# The formation energy of crystals of space group R-3m: a targeted screening

The formation energy of 10 crystals of space group R-3m is to be calculated with MACE-MPA-0 in MACE, one candidate at a time, until one meets -1.84 eV/atom within 0.09 eV/atom. For each candidate, the mean nearest-neighbour distance has already been calculated, and these values are collected in the following table.

| candidate | mean nearest-neighbour distance (Å) |
|---|---|
| Sc4BN5 | 2.1694 |
| Co3AgW2 | 2.5311 |
| Ni3Cu3Sn2 | 2.5896 |
| Zr2CN | 2.3223 |
| Zn2Ga3InO8 | 2.0300 |
| LiPO2 | 2.1210 |
| Zr3NbO8 | 2.1984 |
| CoNiSi2Ge2 | 2.3627 |
| InSn | 3.3741 |
| ErNbO2 | 2.3025 |

Among crystals of space group R-3m, a larger mean nearest-neighbour distance has mostly gone with a higher formation energy in earlier results, which helped direct the search.

For the first candidate, Co3AgW2, the calculation gives 0.45 eV/atom. Since the result lies above the target, we turn to a crystal with a smaller mean nearest-neighbour distance, namely Zn2Ga3InO8 (2.0300 Å), which yields -1.85 eV/atom. Its value matches the target of -1.84 eV/atom within the tolerance, so this crystal is the one the search was looking for.